### Pressure needed to reach a target lattice parameter b for ZrTi6PtSi8 (Pm)

Goal: find the pressure at which ZrTi6PtSi8 (Pm) has a lattice parameter b of 3.657 Å within 0.003 Å, using PET-OMAD-S calculations in UPET. At settings other than 0, 2.5, 5 and 7.5 GPa, no runs can be done.

Starting at 0 GPa yields 3.663 Å. So far the result is too high. Because pressure usually shortens the lattice parameters, the search turns to 2.5 GPa. The run there gives 3.650 Å. Between 0 GPa and 2.5 GPa lies the target, 3.657 Å, but neither of these neighbouring settings comes within the tolerance. 0 GPa gives the closest result, 3.663 Å. Interpolating linearly between the two results gives an estimate of about 1.2 GPa.